BAsO4 (I-4): reaching a target elastic constant C12 by varying the pressure

Using Quantum ESPRESSO 7.5 with PBEsol, we search for the pressure at which the elastic constant C12 of BAsO4 (I-4) equals -3.04 GPa to within 1.00 GPa. The settings open to us are limited to 0, 3, 6 and 9 GPa, so only these can be considered.

The first run, at 0 GPa, gives -11.90 GPa. Since the first run sat at an extreme setting and gave too low a value, only one direction is left to search. The next run used 6 GPa. It gave 6.21 GPa. If we draw a straight line through the last two results, it meets the target near 2.9 GPa. We therefore run at 3 GPa, the closest available setting, and obtain -3.38 GPa. Since this falls within the tolerance, the search ends after three runs.